The task is to find the strain along [11-20] under uniaxial stress that gives AlN (wurtzite) a band gap of 5.658 eV, to within 0.009 eV. The band gap is calculated with HSE06@PBE in GPAW. The calculations start from structures relaxed with another method, PBEsol. The available runs are limited to -2.4, -1.6, -0.8 and 0 %.

Starting at 0 %, we obtain 5.539 eV. The opening run sat at one end of the range of settings. Its value is too low. This leaves only the settings on one side. The search continues with -0.8 %, which yields 5.600 eV. The last two runs define a straight line. It meets the target at roughly -1.56 %, so the next run is at -1.6 %. The value is 5.660 eV. This value is close enough to the target of 5.658 eV. No further run is needed.